# Matching a required lattice parameter b within crystals of space group C222 that contain oxygen

Among 12 crystals of space group C222 that contain oxygen, a crystal with a lattice parameter b of 10.12 Å (tolerance 0.04 Å) is sought. Candidates are calculated one after the other with PBEsol using the unnamed plane-wave code. The following table gives the mean atomic mass, already known, for every candidate.

```
candidate  mean atomic mass (u)
ZrHfTi2O8                 41.12
TiNb2RuO8                 38.56
ZrHf2TiO8                 52.01
ZrHfMo2O8                 49.13
Ge2SnO6                   40.00
Hf2SnO6                   63.52
ZrHfGe2O8                 45.25
HfTiV2O8                  38.02
Si2SnO6                   30.10
Zr3HfO8                   48.35
HfSi2O6                   36.74
ZrSi2O6                   27.04
```

The choice is guided by earlier results for crystals of space group C222 that contain oxygen, in which the lattice parameter b is mostly larger where the mean atomic mass is higher.

1. The search is begun with Ge2SnO6, for which 9.80 Å is obtained.
2. As the value lies below the target, ZrHfGe2O8 is selected, having a higher mean atomic mass of 45.25 u. It gives 10.19 Å.
3. By a straight line through the last two points, the target lies near a mean atomic mass of 44.31 u. ZrHfTi2O8, with 41.12 u, comes closest and gives 10.10 Å.

The target, 10.12 Å, is met by this crystal, which is therefore the one sought.